### Finding the biaxial strain in the (010) plane that gives Zr2TiPdSi4 (Pm) a chosen density of states near the Fermi level

We want the density of states near the Fermi level of Zr2TiPdSi4 (Pm) to come to 0.475 states/eV per atom, within 0.004 states/eV per atom, and ask which biaxial strain in the (010) plane achieves this. The answer comes from PBE calculations in VASP. The atomic positions and cell shapes come from an earlier relaxation with r2SCAN. The choice is restricted to -2.4, -1.2, 0, +1.2 and +2.4 %, since these are the only settings at which a run can be made.

Our first calculation is made at +2.4 %. It gives 0.561 states/eV per atom. An extreme setting was used first, and it produced a value above what we want. The search can only go one way from there. The next run, with 0 %, gives 0.539 states/eV per atom.

The last step went the right way but not far enough, so we go on to -2.4 %. This gives 0.475 states/eV per atom. This result lies within the tolerance, which completes the search.